Which of these 13 crystals of four elements has a maximum zone-centre phonon frequency without LO shift of 1000.1 cm⁻¹, to within 20.0 cm⁻¹? We find out by calculating candidates one after another with MACE-MPA-0 in MACE.

Here is the mean nearest-neighbour distance of each candidate, taken from earlier calculations:

| candidate | mean nearest-neighbour distance (Å) |
|---|---|
| Al8NiRhIr2 (C222) | 2.52 |
| In2CdSiO6 (P-6m2) | 1.96 |
| LaAgTeS (P2_1/c) | 2.69 |
| MnFe2PtGe2 (P3m1) | 2.47 |
| La2AlRuO6 (P4/mmm) | 2.07 |
| CaLa2SnO6 (P2_1/c) | 2.18 |
| Sc2SnPbO6 (P4/mmm) | 2.16 |
| Ba3HfTi2O9 (Amm2) | 2.14 |
| Pd3PtSiGe3 (Pm) | 2.49 |
| ZrMoCS (P-6m2) | 2.30 |
| K2NbBr3Cl3 (R3m) | 2.75 |
| Si2GeSnTe8 (P3) | 2.58 |
| Fe2CoPtB2 (Fmm2) | 2.18 |

Earlier results for crystals of four elements show that a larger mean nearest-neighbour distance mostly goes with a lower maximum zone-centre phonon frequency without LO shift. We use that to guide the choice.

Our first run is on Si2GeSnTe8, which gives 277.8 cm⁻¹. The result is below target, so a smaller mean nearest-neighbour distance is called for. In2CdSiO6 has 1.96 Å and comes out at 1006.6 cm⁻¹. This crystal fits the requirement, which wraps up the search after two runs.